Calculations with LDA in CP2K are used to find the strain along [0001] under uniaxial stress at which the band gap of Ga3InN4 (P3m1) comes to 0.571 eV, within 0.008 eV. All geometries had first been relaxed with PBE, a different method from the one used here. The available runs cover -2.4, -1.6, -0.8 and 0 % and nothing in between.

The search opens at 0 %, where the result is 0.411 eV.

With the first run at an extreme setting already falling short, the search can move in one direction only. It continues with -1.6 % and obtains 0.520 eV.

Treating the change between the last two runs as linear, we expect the target near -2.35 %. The run at -2.4 %, the nearest available, gives 0.571 eV.

The value meets the target of 0.571 eV within the tolerance. The search is complete after three runs.

Listed below, in order of execution, are the runs that the text has just walked through.

| strain (%) | band gap (eV) |
|---|---|
| 0 | 0.411 |
| -1.6 | 0.520 |
| -2.4 | 0.571 |